The aim is to find the thickness of a film with (100) faces at which Zr4ZnPt (C2/m) has a density of states near the Fermi level of 1.055 states/eV per atom within 0.020 states/eV per atom, using PBEsol calculations in GPAW 26.7.0. Runs are available only at 5.4, 10.9, 16.3 and 21.7 Å.

At 10.9 Å, the starting point, the result is 1.190 states/eV per atom. The result is above the target. To learn the direction, a run at 16.3 Å follows, which gives 1.118 states/eV per atom.

Moving on in the same direction to 21.7 Å gives 1.042 states/eV per atom. This is within the tolerance, and the search ends.